## Finding the biaxial strain in the (001) plane that brings Sn (diamond) to a chosen in-plane stress

To find where the in-plane stress of Sn (diamond) comes to 0.403 GPa, within 0.060 GPa, we vary the biaxial strain in the (001) plane and calculate each setting with PBEsol in VASP. Only the settings -1, -0.5, +0.5 and +1 % are available for calculation.

We start at -1 % and obtain -0.604 GPa. The current value is too low. It is known that more stretching needs more tensile stress, so the search shifts to -0.5 % and finds -0.297 GPa. Fitting a straight line to the last two runs, we expect the target at about +0.64 %. The run at +0.5 %, the nearest setting, returns 0.283 GPa. The last step went the right way but not far enough, so we move on to +1 %. It gives 0.561 GPa. The target of 0.403 GPa falls in the gap between neighbouring settings +0.5 % and +1 %, and both results miss it by more than the tolerance. The search therefore settles on the nearer one, +0.5 %, with 0.283 GPa, and notes that a straight line between the two results meets the target at about +0.72 %.

For reference, the table gathers all of these runs in the order they happened.

```
strain (%)  in-plane stress (GPa)
-1                         -0.604
-0.5                       -0.297
0.5                         0.283
1                           0.561
```